# Locating a chosen shear modulus among crystals of space group P-43m that contain sulfur

Among 11 crystals of space group P-43m that contain sulfur, we seek one with a shear modulus of 16 GPa within 1 GPa. The calculations use Stillinger-Weber as implemented in LAMMPS, one candidate at a time. Known values of the mean nearest-neighbour distance, from earlier calculations, are listed for each candidate in the table.

| candidate | mean nearest-neighbour distance (Å) |
|---|---|
| Hg4Se3S | 2.581 |
| Hg4SeS3 | 2.552 |
| Cd4SeS3 | 2.543 |
| ZnCd3S4 | 2.439 |
| Hg4Te3S | 2.652 |
| Cd4Te3S | 2.660 |
| Zn4SeS3 | 2.374 |
| Cd3HgS4 | 2.528 |
| Zn3CdS4 | 2.376 |
| Hg4TeS3 | 2.579 |
| Cd4TeS3 | 2.578 |

Among crystals of space group P-43m that contain sulfur, those with a larger mean nearest-neighbour distance mostly have a lower shear modulus, according to earlier results. The search uses this trend.

We start with ZnCd3S4, which gives 39 GPa.

This exceeds the target. The next candidate has a larger mean nearest-neighbour distance. We choose Hg4Te3S, with 2.652 Å, which yields 16 GPa.

The target, 16 GPa, is thus met by this crystal. In total the search took two runs.